The volume per atom of CdSe (zinc blende) depends on the biaxial strain in the (110) plane. Runs with r2SCAN-L in VASP are used to find where it comes to 28.76 Å³, within 0.04 Å³. Runs can only be done at -3, -2, -1 and 0 %. Nothing in between is available.

The search begins at 0 %, with a result of 29.29 Å³. So far the result is too high. It is known that stretching a crystal usually gives it more volume. This points to -2 % as the next setting, and it gives 28.73 Å³. This meets the tolerance, which ends the search after two runs.